Search over share of Sb replaced by S for a set lattice parameter c of GaIn3Sb4 (Cm)

The question is which share of Sb replaced by S brings the lattice parameter c of GaIn3Sb4 (Cm) to 7.9911 Å, within 0.0010 Å. Calculations with PBE in VASP 6.6.1 answer it. Runs are possible only at 0, 6.25, 12.5 and 25 %.

The first run, at 25 %, gives 7.8426 Å. The first setting lay at the edge of the range. The resulting value was too low. The search could only continue in one direction. It continued with 12.5 %. The value there is 7.9846 Å. The value improved but still misses the target. The search moves on to 0 % and gets 7.9905 Å. The result lies within the tolerance. No further runs are needed.